# Searching among films that contain scandium for a prescribed density of states near the Fermi level

This section follows a search among 14 films that contain scandium for a density of states near the Fermi level of 1.109 states/eV per atom, within 0.040 states/eV per atom, in which the candidates are calculated one at a time with r2SCAN in VASP.

The table below gives the mean nearest-neighbour distance of every candidate, taken from earlier calculations.

| candidate | crystal structure | film | mean nearest-neighbour distance (Å) |
|---|---|---|---|
| Sc3CoC4(100) | Immm | 8.5 Å | 1.84 |
| Sc2CO(10-10) | R-3m | 3.7 Å | 2.09 |
| ScAg(110) | CsCl type | 12.0 Å | 2.89 |
| ScAuSi(11-20) | P-6m2 | 6.3 Å | 2.59 |
| MgSc2Ga2(100) | P4/mbm | 7.2 Å | 2.77 |
| LaScGe(100) | I4/mmm | 6.5 Å | 2.96 |
| Sc2AlSi2(100) | P4/mbm | 16.4 Å | 2.55 |
| ScCu2IN2(11-20) | P-6m2 | 4.8 Å | 2.06 |
| ScInAu2(110) | Heusler | 9.5 Å | 2.89 |
| ScAgGe(10-10) | P-62m | 19.7 Å | 2.69 |
| ScTaN2(11-20) | P6_3/mmc | 7.6 Å | 2.10 |
| ScCd3(0001) | P6_3/mmc | 4.8 Å | 2.97 |
| LiSc(0001) | – | 10 Å, Sc at the surface | 3.05 |
| ScTi2N3(010) | Immm | 6.4 Å | 2.10 |

For films that contain scandium, earlier results suggest a simple guide: a larger mean nearest-neighbour distance usually comes with a higher density of states near the Fermi level. The choice of candidates follows this rule.

We begin with Sc3CoC4(100), for which the calculation gives 0.532 states/eV per atom.

This is too low, so a crystal with a larger mean nearest-neighbour distance comes next: Sc2AlSi2(100), whose mean nearest-neighbour distance is 2.55 Å. It gives 0.430 states/eV per atom.

The result for Sc2AlSi2(100) has moved away from the target, against the rule of thumb, so the mean nearest-neighbour distance cannot be all that counts. The search nevertheless goes on. Being too low, this points towards a larger mean nearest-neighbour distance. The candidate LiSc(0001), with a mean nearest-neighbour distance of 3.05 Å, gives 1.215 states/eV per atom.

Joining the last two results by a straight line suggests a mean nearest-neighbour distance of about 2.98 Å for the target. Among the crystals not yet calculated, ScCd3(0001), with 2.97 Å, lies nearest, and its result is 1.107 states/eV per atom.

This meets the target 1.109 states/eV per atom within the tolerance, and the search among the crystals concludes after four runs.